At what biaxial strain in the (0001) plane does the minimum direct gap of GaN (wurtzite) come to 2.215 eV, within a tolerance of 0.010 eV? Calculations with r2SCAN in GPAW 26.7.0 are used to find out. For this question the available runs cover -1.5, -0.75, 0, +0.75 and +1.5 % only.

The first run, at -0.75 %, gives 2.350 eV. This is too high, and since a single run does not show which way to go, a second one is made at -1.5 %, giving 2.371 eV. The value moved in the wrong direction, so the search turns around to 0 %, which yields 2.318 eV. That moved toward the target without reaching it. Going further, to +0.75 %, gives 2.220 eV. This result lies within the tolerance, and the search ends.

The runs described above are listed in the table below in the order in which they were made.

<table>
<tr><th>strain (%)</th><th>minimum direct gap (eV)</th></tr>
<tr><td>-0.75</td><td>2.350</td></tr>
<tr><td>-1.5</td><td>2.371</td></tr>
<tr><td>0</td><td>2.318</td></tr>
<tr><td>0.75</td><td>2.220</td></tr>
</table>